Among 10 crystals that contain tungsten, the aim is a formation energy of −0.55 eV/atom within 0.07 eV/atom. Candidates are calculated one after another with LDA in SIESTA.

From earlier calculations, the mean nearest-neighbour distance of every candidate is already known, as listed below.

| candidate | mean nearest-neighbour distance (Å) |
|---|---|
| NbWTeS3 (P3m1) | 2.4823 |
| Nb2WMoSi8 (Cmm2) | 2.6141 |
| Ru3WO8 (P2/m) | 1.9224 |
| WMo (Cmmm) | 2.7038 |
| TaW (Cmmm) | 2.7398 |
| NbW3Se4S4 (Pm) | 2.4430 |
| NbWSi4 (C2/m) | 2.6194 |
| WMoS4 (P2/m) | 2.4051 |
| Ga3In3WO12 (R3) | 1.9411 |
| HfW2N (Cmmm) | 2.1238 |

Since earlier results for crystals that contain tungsten show a higher formation energy mostly where the mean nearest-neighbour distance is larger, the candidates are chosen with this in mind. The first candidate is TaW, with a formation energy of −0.08 eV/atom. Too high. Moving to a smaller mean nearest-neighbour distance, the next choice is NbW3Se4S4 (2.4430 Å), which yields −0.89 eV/atom. The last two results, joined by a straight line, point to a mean nearest-neighbour distance of about 2.5676 Å. Taking Nb2WMoSi8 (2.6141 Å), the closest remaining, gives −0.53 eV/atom. Nb2WMoSi8 meets the target with −0.53 eV/atom, after three runs.